The pressure at which the mean nearest-neighbour distance of SrHfAl2O6 (R32) reaches 1.913 Å, within 0.002 Å, is sought. It is determined by calculations with r2SCAN in VASP. Calculations are available only at the settings 0, 4, 8 and 16 GPa.

The initial run is carried out at 0 GPa and gives 1.953 Å. A value that is too high has been obtained up to this point. Given that pressure usually brings the atoms closer together, the next run is made at 8 GPa. The result is 1.931 Å.

A straight line through the last two runs reaches the target at about 14.5 GPa. The nearest available setting, 16 GPa, gives 1.912 Å. The tolerance is met, and no further runs are needed. In all, three runs were made.